The aim was to identify the share of Te replaced by S at which BeTe (zinc blende) has a Debye temperature of 374.27 K, within 20.00 K. To this end, PET-OMAD-S calculations were carried out with UPET. The available settings are restricted to 0, 25, 50, 75 and 100 %.

At 0 %, a value of 321.97 K was obtained. The first run was performed at an end of the range of settings and fell short of the target. The remaining candidates therefore lay on one side only, and the calculation was repeated with 50 %, giving 436.03 K. A straight line through the last two runs reaches the target at about 23 %. The nearest available setting, 25 %, gave 362.56 K. With this value, the target is reproduced within the tolerance, and the search was terminated.